For WSe2 (P6_3/mmc), the biaxial strain in the (0001) plane was sought at which the minimum direct gap equalled 1.474 eV to within 0.020 eV. The minimum direct gap was calculated with PBE using FLEUR. The crystal structures had been relaxed beforehand with rev-vdW-DF2. No settings other than -0.75, 0, +0.75 and +1.5 % could be used for the runs.

At +1.5 %, the initial calculation yielded 1.349 eV.

Since the first run already lay at an end of the range and fell below the target, the remaining choices lay on a single side. The search moved to 0 %, where the result was 1.523 eV.

From a linear estimate based on the last two runs, the target was expected at about +0.42 %. The next run, at +0.75 %, gave 1.433 eV.

The search therefore found no suitable setting. Of the two neighbouring settings 0 % and +0.75 %, whose results lay on either side of the target of 1.474 eV, +0.75 % was closer, with 1.433 eV. Linear interpolation gave an estimate of about +0.41 %.